The question is which of 11 crystals that contain magnesium reaches a Grüneisen parameter of 0.75, with a tolerance of 0.07. PET-OMAD-S calculations in UPET 0.3.1 test one candidate at a time. Each candidate's formation energy is known from earlier calculations and appears in the following table.

| candidate | structure | formation energy (eV/atom) |
|---|---|---|
| MgS | P6_3mc | -1.421 |
| Mg3ZnSe4 | P-43m | -1.067 |
| Mg4Cu4SnSb3 | P-43m | -0.270 |
| Mg4AgAu3 | Im-3m | -0.511 |
| MgPbTeSe | R3m | -0.714 |
| MgCd3Te4 | Cm | -0.488 |
| Mg6SbAs3 | Cm | -0.539 |
| Mg4Ag3Au | Im-3m | -0.335 |
| MgAg3 | Cu3Au type | -0.164 |
| MgCd2TeS2 | P3m1 | -0.731 |
| Y3MgTl2 | P-3m1 | -0.404 |

Earlier results for crystals that contain magnesium link formation energy and Grüneisen parameter: where the formation energy is higher, the Grüneisen parameter is mostly larger. This rule guides the search.

The first candidate is Mg4Cu4SnSb3, and its Grüneisen parameter comes out as 1.81. The result is too high. Next is MgCd2TeS2, whose formation energy is lower at -0.731 eV/atom, and it gives 0.51. By a straight line through the last two results, the target lies at a formation energy of roughly -0.646 eV/atom. Next is MgPbTeSe (-0.714 eV/atom), with a result of 1.76. After three runs, the search ends without a match. The results and the search rule point to a formation energy between -0.731 eV/atom and -0.714 eV/atom, and none of the remaining untried candidates lies in that range. The closest was MgCd2TeS2, with 0.51.